### Tuning the minimum direct gap of Sr2SnO4 (I4/mmm) through the biaxial strain in the (001) plane

Question: at which biaxial strain in the (001) plane does the minimum direct gap of Sr2SnO4 (I4/mmm) reach 3.123 eV, within 0.007 eV? Calculations with PBEsol in GPAW answer it. The only available settings are -0.5, 0, +0.5 and +1 %.

A first run at 0 % yields 3.214 eV. This is above the target. With a single run the direction is unclear, so +0.5 % is tried next: 3.169 eV.

From the last two runs, a straight line points to about +1.01 %. Running at the nearest setting, +1 %, gives 3.125 eV. The target, 3.123 eV, is reached within tolerance, so the search ends here after three runs.

Below are all runs from this page, in the order they were made.

```
strain (%)  minimum direct gap (eV)
0                             3.214
0.5                           3.169
1                             3.125
```